Screening crystals that contain fluorine for a given density

The aim is to find, among 10 crystals that contain fluorine, one with a density of 5.157 g/cm³, within 0.100 g/cm³. Candidates are calculated one after the other with PET-MAD-S 1.6+D3(BJ) in UPET 0.3.1.

Known beforehand for all candidates is the mean atomic mass, given here:

| candidate | structure | mean atomic mass (u) |
|---|---|---|
| CaPbF4 | P4/nmm | 53.9 |
| Ca2SnPbF8 | P4mm | 46.5 |
| CaF2 | P4/mmm | 26.0 |
| H2C11OF4 | P-1 | 12.6 |
| Ca2PbF6 | P-3m1 | 44.6 |
| LiBiF4 | R-3m | 48.7 |
| KAl2TlF8 | Cmmm | 37.5 |
| Cs2InAgF6 | Fm-3m | 60.2 |
| CaLiAlF6 | P312 | 20.9 |
| ZnCdF4 | Cmmm | 42.3 |

Earlier results for crystals that contain fluorine show that those with a higher mean atomic mass mostly have a higher density. This guides the choice of candidates.

1. Run 1: CaLiAlF6, with a density of 3.031 g/cm³.
2. Too low. A crystal with a higher mean atomic mass is chosen, Ca2PbF6 (44.6 u), and gives 5.053 g/cm³.
3. A straight line through the two latest results gives a mean atomic mass of about 45.8 u. Ca2SnPbF8 comes nearest with 46.5 u, and its result is 5.172 g/cm³.

This matches 5.157 g/cm³ within the tolerance. The search ends here.